### Searching single layers for a target in-plane Young's modulus

This memo tracks a search through 9 single layers for an in-plane Young's modulus of 28.45 N/m, within 2.00 N/m. Each candidate is run separately with CHGNet 0.3.0 in the chgnet package.

We already have the mean nearest-neighbour distance of every candidate from earlier calculations. The table sums it up.

| candidate | mean nearest-neighbour distance (Å) |
|---|---|
| B3P2N | 1.598 |
| WS2 | 2.407 |
| Si3C5 | 1.598 |
| Hf3Te2SeS3 | 2.624 |
| Zr2HfSe6 | 2.693 |
| TiSe2 | 2.570 |
| ZrHfP2Cl2 | 2.567 |
| HfSe2 | 2.686 |
| SnS2 | 2.602 |

For single layers, earlier results point to a trend: as the mean nearest-neighbour distance goes up, the in-plane Young's modulus mostly goes down. So a larger mean nearest-neighbour distance suggests a lower in-plane Young's modulus, and we pick accordingly.

Our first run is on Zr2HfSe6, which gives 25.50 N/m.

Since the value is too low, we try Hf3Te2SeS3, which has a smaller mean nearest-neighbour distance of 2.624 Å. Result: 28.03 N/m.

This is the crystal we were looking for, so the search stops after two runs.